# Tuning the density of ZrTi3O8 (C2/m) by share of Ti replaced by Hf

This section determines the share of Ti replaced by Hf at which the density of ZrTi3O8 (C2/m) reaches 5.77 g/cm³, within 0.20 g/cm³, using MACE-MPA-0 calculations in MACE. Calculations are available only at the settings 0, 33.3, 66.7 and 100 %.

Starting at 100 %, the calculation returns 8.10 g/cm³.

The value from the first run, made at the end of the available range, is too high. The search accordingly moves to the settings that remain on one side, beginning with 33.3 %, which gives 5.79 g/cm³. The target of 5.77 g/cm³ is thereby met within the tolerance, and the search ends after two runs.